The volume per atom across crystals of space group P-4m2: finding a match to a target

Among 11 crystals of space group P-4m2, we look for one with a volume per atom of 7.463 Å³, within 0.900 Å³. Each candidate is calculated in turn, using SCAN in VASP. The candidates and their known mean atomic masses are as follows.

```
candidate	mean atomic mass (u)
AlGaIn2As4	78.3
Be2TeSe	56.1
KNa3Te2	60.5
Zn2SeS	60.4
AlIn5P6	65.6
Sb2AsN	83.1
HfSnO4	60.2
Al3InSb4	85.4
ScBN2	20.9
SiC3	16.0
GaInSb2	107.0
```

For crystals of space group P-4m2, previous results suggest that the volume per atom is mostly larger where the mean atomic mass is higher. The choice is guided by this. The first candidate is HfSnO4, with a volume per atom of 11.191 Å³. The value exceeds the target, so we turn to a crystal with a lower mean atomic mass. For Be2TeSe, at 56.1 u, the result is 19.732 Å³. Here the rule of thumb fails, since Be2TeSe moves the result away from the target. We bear in mind that the mean atomic mass is not all that counts and continue. To bring the value down, we pick ScBN2, whose mean atomic mass of 20.9 u is lower. This yields 9.697 Å³. To bring the value down, we pick SiC3, whose mean atomic mass of 16.0 u is lower. This yields 7.949 Å³. That matches 7.463 Å³ within the tolerance, so this crystal is the one sought, found after four runs.